For Co2NiRuSi8 (Pmmm), the question is which biaxial strain in the (001) plane gives a mean nearest-neighbour distance of 2.3099 Å, with a tolerance of 0.0006 Å. The runs use r2SCAN in VASP. Calculations are available only at -0.75, 0, +0.75 and +1.5 %.

Starting at +1.5 %, the result is 2.3218 Å. So far the value is too high. It is known that stretching a crystal usually moves its atoms apart, and this points to +0.75 % as the next setting. The calculation there gives 2.3181 Å. A straight line through the last two runs reaches the target at about −0.91 %. The nearest available setting is −0.75 %, which gives 2.3097 Å. The target is reached within the tolerance, and the search finishes here.